A crystal of required band gap, sought among crystals of space group Pm that contain sulfur

Candidates are drawn from 14 crystals of space group Pm that contain sulfur, and for each in turn the band gap is calculated with PBEsol in VASP. The aim is a value of 2.34 eV, within 0.09 eV. Earlier calculations give the formation energy of every candidate, as set out in the following table.

\begin{tabular}{lr}
\hline
candidate & formation energy (eV/atom) \\
\hline
K2S3N2O3 & -0.53 \\
MgCd5Se3S3 & -0.70 \\
MgZn3S4 & -0.95 \\
Ag2H2SO & -0.27 \\
NaAgH2S2 & -0.39 \\
Mg3ZnSeS3 & -1.22 \\
Cu4BiAs3S4 & -0.16 \\
MgZnCd2S4 & -0.85 \\
GaIn3S4 & -0.54 \\
Mg6Cd2Hg2TeSeS8 & -0.93 \\
K2Y2S3O & -2.11 \\
Sn4Te3S & -0.31 \\
Hg4TeSe2S & -0.16 \\
RbAuH2S2 & -0.36 \\
\hline
\end{tabular}

Within crystals of space group Pm that contain sulfur, earlier work shows that a smaller band gap is mostly found together with a higher formation energy, and candidates are chosen accordingly. The first candidate is Cu4BiAs3S4, with a band gap of 0.00 eV. The value lies below the target, so Mg3ZnSeS3, whose formation energy of -1.22 eV/atom is lower, is calculated next, giving 2.54 eV. The straight line through the two most recent results meets the target at a formation energy of about -1.14 eV/atom. Nearest of the rest is MgZn3S4, at -0.95 eV/atom, with a result of 2.30 eV. The result falls within the tolerance of the target, so this is the crystal being sought.